**The density of crystals that contain titanium and a search for a chosen value**

The task is to pick, from 11 crystals that contain titanium, one with a density of 4.0 g/cm³, allowing 0.2 g/cm³ either way. The density of each candidate is calculated with HSE03 in the unnamed plane-wave code, one at a time. We do not need to calculate the mean atomic mass, because it is already known for all candidates, and the table lists it.

```
candidate,mean atomic mass (u)
Ti2Pd3MoGe3 (Amm2),81
TiAl (P4/mmm),37
TiAl3Ni2 (P-3m1),41
ZrTi3C4 (Cmmm),35
Ti4W5 (P-3m1),123
TiMo3 (Immm),84
Ti2GeC (P6_3/mmc),45
Ti2AlC (P6_3/mmc),34
Ti2Pd3WGe3 (Amm2),91
Ti2TaPd3Ge3 (Amm2),90
HfTi2N (Cmmm),72
```

For crystals that contain titanium, earlier results show that the mean atomic mass and the density mostly rise together, so that a higher mean atomic mass goes with a higher density. We used this trend to pick the next candidate.

Our first choice is Ti2GeC, with a calculated density of 5.7 g/cm³. We need to bring the value down, so the next crystal should have a lower mean atomic mass. We pick Ti2AlC (34 u) and get 4.1 g/cm³. This is the crystal we were looking for, so the search ends here after two runs.